### Tuning the band gap of YSc2In3N6 (C2/m) through the biaxial strain in the (010) plane

The question is at what biaxial strain in the (010) plane the band gap of YSc2In3N6 (C2/m) equals 1.753 eV, give or take 0.009 eV. Each run is a revTPSS calculation in VASP 6.6.1. The crystal structures were relaxed beforehand with PBEsol. The available settings are 0, +0.5, +1 and +1.5 %, and no others.

We start at 0 % and get 1.856 eV. We started at the end of the range, and the result came out too high. That leaves settings on one side only. Next is +0.5 %, which gives 1.818 eV. A straight line through the last two runs reaches the target at about +1.36 %. The nearest available setting is +1.5 %, which gives 1.668 eV. Going by a straight line through the last two results, the target should be near +0.93 %. At +1 %, the nearest setting, we get 1.748 eV. The search ends at +1 %, where 1.748 eV is close enough to 1.753 eV.